For SnO2 (Pbcn), the biaxial strain in the (001) plane is changed until the band gap is 2.823 eV, within 0.020 eV. All runs are done with HSE06 in the unnamed plane-wave code. These calculations start from structures relaxed with a different method, r2SCAN. Only the values 0, +0.8, +1.6 and +2.4 % can be sampled in the calculations.

The first run, at 0 %, gives 3.140 eV. Run one used the outermost setting, and the value came out too high. The remaining settings are all on one side. The search moved to +1.6 %. This run gave 2.932 eV. The last two runs, joined by a straight line, point to about +2.44 %. At +2.4 %, the nearest available setting, the result is 2.814 eV. This value is close enough to the target. The search is complete after three runs.